### NbCr2 (cubic Laves): matching a target volume per atom by adjusting the share of Cr replaced by Mo

The question here is at which share of Cr replaced by Mo the volume per atom of NbCr2 (cubic Laves) reaches 16.38 Å³, within 0.20 Å³. We answer it with PET-OMat-S calculations in UPET. Runs can be done at 0, 25, 50, 75 and 100 %, but not at any setting in between or beyond.

A first calculation at 0 % yields 14.00 Å³. The value from the first run, taken at one end of the settings, is too low. Settings on one side are all that is left to try. Next comes 50 %, giving 15.65 Å³.

Drawing a straight line through the last two points puts the target near 72 %, so we run at 75 %, the closest setting available, and get 16.46 Å³. That falls close enough to 16.38 Å³, and the search is done.